## Finding a target Young's modulus among crystals of space group Pnnm

We are looking among 8 crystals of space group Pnnm for one with a Young's modulus of 151.0 GPa, give or take 5.0 GPa. Candidates are calculated one by one with SevenNet-0 in SevenNet 0.13.0. From earlier calculations, the candidates have the following values of mean nearest-neighbour distance:

| candidate | mean nearest-neighbour distance (Å) |
|---|---|
| Ca3In2Bi4 | 3.10 |
| NiCuSn2 | 2.60 |
| Ca3In2Sb4 | 2.99 |
| CoCuSn2 | 2.60 |
| Ca3In2P4 | 2.69 |
| AlGaCu2O4 | 1.90 |
| CoB4 | 1.77 |
| CuPdSn2 | 2.70 |

Earlier results for crystals of space group Pnnm show that a larger mean nearest-neighbour distance mostly goes with a lower Young's modulus. We use that to guide the choice.

1. Starting with Ca3In2Bi4, we get a Young's modulus of 24.6 GPa.
2. Too low. Next is AlGaCu2O4, whose mean nearest-neighbour distance is smaller at 1.90 Å, and it gives 154.4 GPa.

The search is done, since this crystal is the match. Total: two runs.